Calculations with PET-OMAD-S in UPET 0.3.1 are made one candidate at a time, to find which of 12 crystals that contain nitrogen has a Debye temperature of 524 K, within 20 K.

The table below lists the mean atomic mass of each candidate, known beforehand.

```
candidate,structure,mean atomic mass (u)
YScIn2N4,Cm,52.4
HfN,NiAs type,96.2
TaNbN,Cm,96.0
Nb3VC2N2,R3m,47.7
MgMoN2,P-6m2,37.1
YSc2N3,P2_1/m,36.8
Sc3InN4,Cmmm,38.2
ScGaIn2N4,R-3m,50.0
AlInSbN,P3m1,69.4
ScGaN2,Cm,35.7
Al4Ga2As3N3,P3m1,42.8
AlB2N3,Cmc2_1,15.1
```

Among crystals that contain nitrogen, a higher mean atomic mass has mostly gone together with a lower Debye temperature in earlier results, and that pattern guides the search.

A calculation for AlInSbN opens the search and yields 205 K. Below the target, then. Next in line is Sc3InN4, chosen for its lower mean atomic mass of 38.2 u, and it gives 701 K. A linear estimate aims at a mean atomic mass of about 49.3 u, and ScGaIn2N4, at 50.0 u, is the nearest candidate remaining. It gives 533 K. This is the crystal the search was looking for, found after three runs.